The question addressed was which of 10 crystals that contain gallium would have a minimum direct gap of 2.47 eV with a tolerance of 0.10 eV. Calculations with HSE06 in the unnamed code were performed on one candidate at a time. The calculations used structures that had previously been relaxed with PBE.

For all candidates, the mean atomic mass was available beforehand. The values are listed below.

```
candidate  structure  mean atomic mass (u)
ZrGa2WO8        Amm2                    45
Ba2GaPO6        Pmm2                    47
Y3GaN4          R-3m                    49
Sc3GaN4        P-43m                    33
AlGa2N3       P6_3mc                    35
Zn4GaInO7   P6_3/mmc                    43
ScGaCu2O4      P-3m1                    38
Y3GaN4         P-43m                    49
GaHO2           Pnma                    26
La2ScGaO6      P-6m2                    49
```

Among crystals that contain gallium, a higher mean atomic mass had been found mostly to go with a smaller minimum direct gap in earlier results. The search made use of this trend.

The search began with AlGa2N3, which gave a minimum direct gap of 3.59 eV.

Being too high, the result led to the choice of Zn4GaInO7, a crystal with a higher mean atomic mass of 43 u, which yielded 2.63 eV.

By a linear estimate from the two latest results, the target corresponds to a mean atomic mass of about 44 u. The closest remaining candidate, ZrGa2WO8 at 45 u, yielded 4.87 eV.

The value for ZrGa2WO8 departed from the target rather than approaching it, indicating that factors other than the mean atomic mass were involved. To lower the result, a candidate with a higher mean atomic mass was selected, namely Y3GaN4 (R-3m) (49 u). It gave 2.40 eV.

The crystal that met the target was Y3GaN4 (R-3m), with 2.40 eV, found after four runs.